I looked for the biaxial strain in the (001) plane at which the density of MnZnCdS3 (Imm2) reaches 4.282 g/cm³, within 0.004 g/cm³, by calculating it with PBEsol in SIESTA 5.4.2. Only -1.5, -0.75, 0, +0.75 and +1.5 % can be used as settings.

I started at -1.5 %, which gives 4.303 g/cm³. At this point the result was too high. It is known that stretching a crystal usually lowers its density, so the next run used 0 % and gave 4.259 g/cm³.

A linear estimate from the last two points gives about -0.78 %, so I chose the nearest available setting, -0.75 %. This yields 4.281 g/cm³. The value is within the tolerance, so the search was complete after three runs.